Using PBE in the unnamed code, we look for the isotropic strain at which CuAu (P4/mmm) has a pressure of -6.4 GPa, give or take 0.3 GPa. The settings we can compute are limited to -3, -2.5, -2, -1.5, -1, -0.5, +0.5, +1, +1.5, +2, +2.5 and +3 %.

The first run, at +2 %, gives -7.1 GPa.

So far the result is too low. We know that compressing the lattice raises the pressure, and that points the search toward +0.5 %. The run with +0.5 % gave -2.0 GPa.

Since the target falls between the runs at +0.5 % and +2 %, the next run is at +1.5 %, in between. That gives -5.5 GPa.

No available setting meets the target. The neighbouring settings +1.5 % and +2 % bracket -6.4 GPa, yet both miss the tolerance. Of the two, +2 % comes closest at -7.1 GPa, and linear interpolation puts the target at about +1.78 %.